The target is a volume per atom of 32.0 Å³ for HgS (zinc blende), within 0.5 Å³. The setting to vary is the share of Hg replaced by Pb. Each run uses PBEsol in the unnamed code. We can run the calculation at 0, 25, 50, 75 and 100 % only.

The first run is at 100 %. It gives 35.0 Å³. The first run sat at an end of the range. Its value was too high. So only the settings on one side are left. We try 75 % next and get 32.3 Å³. This is within the tolerance. The search ends.